For Ga2SeS (R3m), the lattice parameter c is to be brought to 23.3014 Å, within 0.0700 Å, by varying the pressure. Calculations with PET-OMat-S+D3(BJ) in UPET 0.3.1 supply the values. Only the settings 0, 1.5, 3, 4.5 and 6 GPa can be computed.

A first calculation at 6 GPa yields 21.8552 Å. So far the result is too low. It is known that pressure usually shortens the lattice parameters. The search therefore moves to 4.5 GPa, which gives 22.0761 Å. Since the last change fell short of the target, the search goes further, to 1.5 GPa. It yields 22.7415 Å. The last two runs, joined by a straight line, meet the target near -1.0 GPa. Of the available settings, 0 GPa is closest. It gives 23.3219 Å. With the target at 23.3014 Å, the result falls within the tolerance. The search therefore stops.